We ask at which biaxial strain in the (0001) plane the volume per atom of Zr3Si3N8 (R3) reaches 11.2 Å³, within 0.1 Å³, and answer with PBEsol calculations in GPAW. Runs are available at -2.4, -1.2, 0, +1.2 and +2.4 % and at no other setting.

A first calculation at 0 % gives 11.6 Å³.

It is known that stretching a crystal usually gives it more volume. As the present result is too high, the search continues with -1.2 % and finds 11.4 Å³.

The linear estimate from the last two runs points to about -2.4 %, so we run at -2.4 %, the closest available setting. It yields 11.2 Å³.

This is within the tolerance, so the search ends.